The aim was to find, among 12 crystals of 5 elements, a crystal with a minimum direct gap of 4.0 eV within 0.2 eV. Calculations used r2SCAN in the unnamed code, one candidate after another.

The table gives the mean atomic mass, known beforehand for all candidates.

```
candidate           mean atomic mass (u)
RbSrCO3F (P-6m2)                    36.0
LiTiSnBiO6 (R3)                     47.8
AlGaIn2Sb3As (Cm)                   95.8
LaAlSnPbO6 (F-43m)                  58.8
BaSrHfSnO6 (F-43m)                  61.8
ScAlGaBiO6 (R3)                     44.7
BaLiScTeO6 (F-43m)                  41.3
Sr2Au2SeSF2 (P4mm)                  89.8
NaLi2Sc3N3Cl3 (Cm)                  26.7
CdCu2SiSeS3 (Cm)                    55.3
ZnAu2SnSe3S (Cm)                   105.9
MgGaInSnN4 (Pm)                     47.9
```

The choice of candidates followed a trend from earlier results for crystals of 5 elements. In these, the minimum direct gap mostly falls as the mean atomic mass rises.

The first calculation, for CdCu2SiSeS3, gives 1.2 eV. The result falls short of the target. NaLi2Sc3N3Cl3, with its lower mean atomic mass of 26.7 u, gives 3.9 eV. This crystal meets the target of 4.0 eV, and the search ends.